Which volume per atom puts the pressure of Re (Pm-3m) at 12.6 GPa, allowing 2.0 GPa either way? Runs with LDA in the unnamed plane-wave code provide the answer. Runs were possible at a fixed set of values, namely 15.722, 17.032, 17.687 and 18.343 Å³.

The search begins at 17.032 Å³, which gives -11.1 GPa. So far the value is too low. Physics tells us that a smaller volume means a higher pressure. That points the search toward 15.722 Å³. The run there gives 12.5 GPa. It lies within the tolerance of the target. No further run is needed.